**Selecting from crystals of space group I4/mmm that contain ruthenium by density**

Which of 11 crystals of space group I4/mmm that contain ruthenium has a density of 8.87 g/cm³, within 0.20 g/cm³? We calculate the density for one candidate at a time, with PET-OMat-S in UPET.

For all candidates the mean atomic mass is known in advance. Here it is:

| candidate | mean atomic mass (u) |
|---|---|
| Ni3Ru2Si10 | 43.94 |
| CaRu2P2 | 60.83 |
| Nb7Ru | 93.93 |
| Co4RuSi10 | 41.18 |
| Cu8Ru | 67.72 |
| Ru6W | 112.89 |
| LaRu2Si2 | 79.44 |
| Co2NiRuSi8 | 41.86 |
| V7Ru | 57.21 |
| Co2RuSi6 | 43.05 |
| Al2NiRu | 53.43 |

The choice follows a trend from earlier results for crystals of space group I4/mmm that contain ruthenium: a higher mean atomic mass mostly comes with a higher density.

The first candidate is V7Ru. Its density comes out as 7.10 g/cm³. The value falls short. We choose LaRu2Si2, whose mean atomic mass of 79.44 u is higher. The calculation yields 7.35 g/cm³. This is too low. So we pick a crystal with a higher mean atomic mass: Nb7Ru, with 93.93 u. It gives 8.83 g/cm³. So this crystal is the one we want. The search ends.